Which of 12 crystals of space group P4/mmm has a maximum zone-centre phonon frequency without LO shift of 342 cm⁻¹, within 20 cm⁻¹? Candidates are calculated one after another with PBEsol in CP2K. The table lists the candidates with their known mean atomic masses.

```
candidate  mean atomic mass (u)
TiNiSi2                   40.68
ZrHfSi2                   81.47
TaCo2Ru                   99.97
TaNbC2                    74.47
CuAu                     130.26
InSb                     118.29
AuPd2Sn                  132.13
In8Te3SO8                 73.07
BaTaAsO2                  85.04
BaPd2Sb2                 118.74
Sc2ZnPb                   90.62
ScInN2                    46.95
```

Earlier results for crystals of space group P4/mmm show that those with a higher mean atomic mass mostly have a lower maximum zone-centre phonon frequency without LO shift. This guides the choice among the candidates.

The first candidate is TaNbC2, with a maximum zone-centre phonon frequency without LO shift of 628 cm⁻¹. Since the result exceeds the target, CuAu follows, its mean atomic mass being higher at 130.26 u. The result is 215 cm⁻¹. The last two points, taken on a straight line, suggest a mean atomic mass of about 113.10 u. The best remaining match is InSb, with 118.29 u, and its result is 122 cm⁻¹. The rule of thumb fails for InSb, whose result moved away from the target. The search continues with this in mind, as mean atomic mass is not all that matters. With the result too low, ZrHfSi2 is chosen for its lower mean atomic mass of 81.47 u. It returns 365 cm⁻¹. Joining the two latest results by a straight line points to a mean atomic mass of roughly 84.96 u. BaTaAsO2, with 85.04 u, is nearest among those left and yields 354 cm⁻¹. With this result, the crystal sought has been found, and the search stops after five runs.